### Selecting from films with (110) faces by target surface energy

The aim is to find, among 10 films with (110) faces, one with a surface energy of 0.91 J/m², to within 0.06 J/m². The surface energy is calculated with PET-OMat-S in UPET 0.3.1, one candidate at a time.

Earlier calculations give the following mean nearest-neighbour distance for each candidate.

| candidate | crystal structure | film | mean nearest-neighbour distance (Å) |
|---|---|---|---|
| TiVGe4(110) | F222 | 4.2 Å | 2.6000 |
| In2Si2O7(110) | C2/m | 15.6 Å | 1.7349 |
| ZrSi2(110) | Cmcm | 14.3 Å | 2.5595 |
| BN(110) | zinc blende | 10.3 Å | 1.5270 |
| CdSe(110) | zinc blende | 10.9 Å | 2.6451 |
| LiInTe2(110) | I-42d | 13.8 Å | 2.7641 |
| HgCdTe2(110) | Pmc2_1 | 8.0 Å | 2.7997 |
| Al2NiRu(110) | P4/mmm | 6.4 Å | 2.5121 |
| MgF2(110) | rutile | 6.5 Å | 1.9509 |
| CdGeAs2(110) | I-42d | 8.4 Å | 2.5014 |

For films with (110) faces, earlier data link a larger mean nearest-neighbour distance to a lower surface energy in most cases, and this steers the selection.

Candidate one is CdSe(110): 0.27 J/m². As the value is below the target, Al2NiRu(110) is chosen next for its smaller mean nearest-neighbour distance of 2.5121 Å. It yields 1.89 J/m². A straight line through the last two results puts the target at a mean nearest-neighbour distance of about 2.5926 Å. Of those left, TiVGe4(110) comes nearest (2.6000 Å) and gives 0.93 J/m². This crystal is the one sought, and the search ends.